Reaching a target minimum direct gap in GaSe (single layer) by varying the strain along the line at right angles to a shortest lattice vector under uniaxial stress

Which strain along the line at right angles to a shortest lattice vector under uniaxial stress gives GaSe (single layer) a minimum direct gap of 1.65 eV, within 0.02 eV? We find out by calculation with PBE in the unnamed code. Only the settings -3, -1.5, 0, +1.5 and +3 % are open to us.

At -3 %, the first run yields 2.14 eV. The search starts at the edge of the range of settings. That first value is already too high. So every remaining candidate lies on one side. Next comes -1.5 %. The result is 2.03 eV. A linear estimate from the last two runs points to about +3.7 %. The closest setting we can use is +3 %. The result there is 1.66 eV. With 1.66 eV at +3 %, the target of 1.65 eV is met. The search ends after three runs.

Here is the full list of runs, in the order in which they were made.

```
strain (%)	minimum direct gap (eV)
-3	2.14
-1.5	2.03
3	1.66
```